### A crystal with a set shear modulus among crystals that contain vanadium

Which of 13 crystals that contain vanadium has a shear modulus of 82.1 GPa, within 4.0 GPa? Shear modulus is calculated one candidate at a time with SevenNet-l3i5 in SevenNet.

The volume per atom of each candidate is known from earlier calculations.

\begin{tabular}{lr}
\hline
candidate & volume per atom (Å³) \\
\hline
VMn (CsCl type) & 11.9 \\
Ti6VSiC4 (P-6m2) & 12.3 \\
VAlGe (Fdd2) & 14.6 \\
V2MnFe (P4/mmm) & 11.8 \\
TaV2C3 (P-6m2) & 11.7 \\
V6AlIn (Pm-3) & 14.9 \\
HfVO4 (I4\_1md) & 11.6 \\
NbVMo (I4mm) & 15.7 \\
V6InSn (Pm-3) & 15.5 \\
VCoB2 (I-4m2) & 8.5 \\
ZrVB2 (P4/mmm) & 12.7 \\
VMoN2 (Pmm2) & 9.5 \\
V4Fe4BiAs3 (P-43m) & 15.1 \\
\hline
\end{tabular}

The choice is guided by earlier results for crystals that contain vanadium: where the volume per atom is larger, the shear modulus is mostly lower. First candidate: V6InSn, shear modulus 32.9 GPa. The value lies below the target, and a candidate with a smaller volume per atom is taken: Ti6VSiC4 (12.3 Å³), which gives 80.2 GPa. That meets the target. The search ends with this crystal after two runs.